The question is this. At which biaxial strain in the (001) plane does the in-plane stress of Al2Ga4SbAs4P (C2) reach −1.78 GPa, within 0.20 GPa? We answer it with calculations using GFN1-xTB in tblite. The choice is restricted. Runs are possible at -2, -1, +1 and +2 %, and not at values in between.

The search begins at +2 %, and this run gives 1.53 GPa. Here the result is too high. Since more stretching needs more tensile stress, we can tell where to look rather than guess. The next run uses +1 %, and it yields 0.79 GPa. A straight line through the last two runs reaches the target at about −2.5 %. The nearest available setting is −2 %, which gives −1.82 GPa. That value is near enough to the target, so we stop after three runs.

The runs described so far are gathered below. Each row is one run, listed in the order in which it was made.

```
strain (%),in-plane stress (GPa)
2,1.53
1,0.79
-2,-1.82
```